For Ba2CaWO6 (I4/m), the biaxial strain in the (110) plane is varied until the band gap equals 2.818 eV within 0.004 eV. Each run is a PBEsol calculation in VASP 6.6.1. The accessible settings are limited to -1.2, 0, +1.2 and +2.4 %.

Starting at 0 %, the calculation gives 2.902 eV. Since the result exceeds the target and a single point gives no direction, a probe at -1.2 % follows. It returns 2.903 eV. The last step went in the wrong direction. The next run is at +1.2 %, on the other side. It gives 2.854 eV. Drawing a straight line through the last two points puts the target near +3.0 %. The run at +2.4 %, the closest available setting, gives 2.816 eV. The target of 2.818 eV is met within tolerance, and the search stops here.